A hunt through crystals that contain calcium for a given effective hole mass

Among 12 crystals that contain calcium, we search for one with an effective hole mass of 1.4 mₑ, within 0.1 mₑ, calculating each candidate in turn with r2SCAN in VASP. Before these calculations, PBEsol relaxes the crystal structures.

From earlier calculations, the band gap of each candidate is known. The values are as follows.

| candidate | band gap (eV) |
|---|---|
| CaCd2C3N6 (C2/m) | 3.092 |
| CaZrTiPbO6 (Pm) | 3.306 |
| CaPb3Se4 (Pm-3m) | 0.578 |
| CaTiO3 (cubic perovskite) | 2.338 |
| CaH2CS3Cl (C2/m) | 0.621 |
| CaPbO2 (Pmma) | 1.742 |
| CaInAs (P3m1) | 0.367 |
| Ca2TiMnO6 (Fm-3m) | 1.679 |
| Ca2ZnN2 (I4/mmm) | 0.963 |
| CaSc2Ge2 (P4mm) | 0.374 |
| Ca2CdC3N6 (C2/m) | 3.433 |
| CaTa2O6 (P4_2/mnm) | 3.111 |

For crystals that contain calcium, earlier results link the two properties: where the band gap is larger, the effective hole mass is mostly larger too. That pattern steers the search.

CaTa2O6 goes first, with an effective hole mass of 2.4 mₑ.

That is too high, so we pick a crystal with a smaller band gap: Ca2TiMnO6, with 1.679 eV. It gives 1.1 mₑ.

On a straight line, the target sits at a band gap around 2.009 eV. We pick CaPbO2, whose band gap of 1.742 eV comes closest, and obtain 0.4 mₑ.

CaPbO2 goes the wrong way, which shows that the band gap alone does not decide the outcome. We carry on. Since the value lies below the target, we choose CaCd2C3N6 for its larger band gap, 3.092 eV. Its result is 1.4 mₑ.

The result meets the target of 1.4 mₑ, so this crystal is the answer.